# Selecting among crystals of three elements a crystal with a prescribed mean nearest-neighbour distance

Among 9 crystals of three elements, one is sought whose mean nearest-neighbour distance equals 2.781 Å within 0.030 Å. The candidates are calculated one after the other with PBEsol in VASP 6.6.1.

The mean atomic mass is known for every candidate and is given in the following table.

```
candidate	structure	mean atomic mass (u)
CdZnS2	R3m	60
MoPb2O5	C2/m	74
TaNbSi	Fmmm	101
AgPO3	R-3	37
In2BiF	P4/nmm	114
VCo4Ni5	P4/mmm	58
ZrFe2C	Heusler	54
ScAuGe	P4_2/mmc	105
GeSn2C2	R3m	67
```

The choice is guided by earlier results for crystals of three elements: where the mean atomic mass is higher, the mean nearest-neighbour distance is mostly larger as well.

The first crystal calculated is VCo4Ni5, with a result of 2.416 Å. The result lies below the target. The next choice is therefore MoPb2O5, whose mean atomic mass of 74 u is higher. Its result is 1.973 Å. For MoPb2O5, the result moved in the wrong direction, which shows that the mean atomic mass is not the sole guide. The search is continued. Since the value is too low, a candidate with a higher mean atomic mass is chosen, namely In2BiF (114 u). The calculation gives 2.779 Å. The result matches the target of 2.781 Å within the tolerance, so this crystal is the one looked for, found after three runs.